The question for Be4Te3Se (P-4m2) is which pressure gives a band gap of 2.23 eV within 0.01 eV. Runs with r2SCAN in VASP settle it. We can run the calculation at 0, 2, 4 and 6 GPa, but not at any other setting.

We start at 0 GPa and obtain 2.30 eV. Run one was made at the edge of the available settings. Its value was too high, which leaves settings on one side only. Setting 2 GPa comes next and gives 2.23 eV. That meets the target of 2.23 eV within the tolerance. The search ends after two runs.